Calculations with PET-OMat-S+D3(BJ) in UPET 0.3.1 are used to find at which shear strain between [11-20] and [1-100] the mean nearest-neighbour distance of Sc2Al2InN5 (R-3m) comes to 2.1327 Å, within 0.0020 Å. Runs are possible only at 0, +1.5, +3 and +4.5 %.

The first run, at 0 %, gives 2.1456 Å.

The first run was at an end of the available range, and the result came out too high. This leaves settings on one side only. The next choice is +3 %, which gives 2.1214 Å.

From a straight line through the last two points, the target lies at about +1.6 %. The run at +1.5 % gives 2.1334 Å.

This is within the tolerance, so the search ends.